Ru (hcp): Fermi velocity against pressure

Question: at which pressure does the Fermi velocity of Ru (hcp) reach 6.766 ×10⁵ m/s, within 0.010 ×10⁵ m/s? We answer this with PBEsol calculations in VASP. The list of possible settings is fixed: 0, 2.5, 5, 7.5 and 10 GPa. Runs at other settings are not possible.

At 2.5 GPa, the first calculation gives 6.652 ×10⁵ m/s.
We are below the target. With one point the direction is unclear, so the next run is at 7.5 GPa. It yields 6.763 ×10⁵ m/s.
This value is close enough to the target of 6.766 ×10⁵ m/s. The search took two runs.